**Locating the biaxial strain in the (0001) plane that yields a desired band gap for ScIn3O6 (R3)**

The aim is a band gap of 2.22 eV (tolerance 0.01 eV) for ScIn3O6 (R3), to be reached by varying the biaxial strain in the (0001) plane. Calculations use PBEsol in VASP 6.6.1. Runs can be carried out only at -2.25, -1.5, -0.75 and 0 %, with no intermediate settings.

A first calculation at −0.75 % returns 2.16 eV. This is too low, and one run does not show which direction raises it. A second run at 0 % gives 2.11 eV. The last two results, joined by a straight line, meet the target at roughly −1.65 %. At −1.5 %, the nearest setting, the calculation yields 2.20 eV. The change was in the right direction but too small. Moving further, to −2.25 %, yields 2.22 eV. This value falls inside the tolerance, which concludes the search.